For Co2Rh (P-6m2), we look for the strain along [0001] under uniaxial stress that brings the uniaxial stress to -7.06 GPa, within 0.70 GPa. Each setting is calculated with MACE-MPA-0, using MACE. Possible runs are restricted to the settings -2, -1, +1 and +2 %.

At +2 % the result is 6.59 GPa. The value so far is too high. Since more stretching needs more tensile stress, the next setting should lie on the side that corrects this, so the next run uses +1 %. It gives 3.37 GPa. A linear estimate through the two latest runs points to about -2.2 %. Taking the nearest setting, -2 %, we obtain -7.07 GPa. With this, the target -7.06 GPa is met within the tolerance. The search is complete.